**A target band gap among crystals of four elements**

Which of 10 crystals of four elements has a band gap of 1.931 eV? A deviation of up to 0.200 eV is accepted. The band gap is computed with G0W0@PBE in VASP, for one crystal after another. r2SCAN was used for an earlier relaxation of the crystal structures. The search uses the known mean atomic mass of each candidate, given below.

```
candidate	structure	mean atomic mass (u)
Ba2ScTaO6	Pmm2	60
Ca2ZrPbO6	Fm-3m	47
SnPbSeS	R3m	109
ZrHfGe2O8	P2	45
Li6BrClO2	P4/mmm	19
Li2HfTeO6	R3	42
MgZn2Se2S	P3m1	58
ZrSi2GeO8	P-1	29
Ba2CaB2O6	R-3m	39
CaTiAl2O6	R32	24
```

Earlier results cover crystals of four elements. They show that a higher mean atomic mass mostly comes with a smaller band gap. The workflow uses this to pick candidates. The search begins with ZrHfGe2O8, which gives a band gap of 5.549 eV. The result lies above the target. The search moves to a higher mean atomic mass. The next candidate is SnPbSeS, with 109 u. It yields 0.234 eV. This result is too low. The next candidate therefore has a lower mean atomic mass. It is Ba2ScTaO6, with a mean atomic mass of 60 u. Its result is 2.818 eV. No crystal meeting the target of 1.931 eV was found. The search rule and the computed results narrow the mean atomic mass to the range from 60 u to 109 u. None of the candidates not yet computed lies within that range. The closest computed value was 2.818 eV, for Ba2ScTaO6.